Which of 16 crystals of space group P4/mmm has a mean nearest-neighbour distance of 2.10 Å, to within 0.03 Å? The mean nearest-neighbour distance is obtained candidate by candidate from PW91 calculations in SIESTA. The mean atomic mass of each candidate is already known and is listed below.

```
candidate  mean atomic mass (u)
TiAl                      37.42
ZnCdPt2                  141.99
LaPd2As2                 100.32
Sr2HfTiO6                 49.76
BaZrAl2O6                 37.85
TiCu9Pt2                  84.16
SrCaTi2O6                 31.94
Sr2TaAlO6                 47.92
Ba2TiSnO6                 53.72
TaVC2                     63.98
Ca2LiBiO4                 45.01
Ca2LiInO4                 33.24
BaCaTi2O6                 36.91
MnFeRh2                   79.15
Zr4CN3                    52.37
Sr2TiSnO6                 43.78
```

For crystals of space group P4/mmm, previous results show a larger mean nearest-neighbour distance in most cases where the mean atomic mass is higher. This relation directs the search.

Calculated first, LaPd2As2 has a mean nearest-neighbour distance of 2.74 Å. The value lies above the target. The search therefore moves to SrCaTi2O6, with a lower mean atomic mass of 31.94 u, and obtains 2.12 Å. With its result inside the tolerance, this crystal is the one sought, and no further candidates are examined.